Exercise: at which share of Rh replaced by Ag does the lattice parameter a of Rh (fcc) reach 4.0547 Å, within 0.0100 Å? We answer this with PBEsol calculations in GPAW. Consider only 0, 25, 75 and 100 %, since runs at any other setting are not possible here.

The first run, at 75 %, gives 3.9876 Å. The value is below the target, and a single point gives no direction. We therefore try 25 %, which gives 3.8569 Å. The previous change went the wrong way. Going to the other side, at 100 %, gives 4.0529 Å. The tolerance is satisfied, and the search is complete.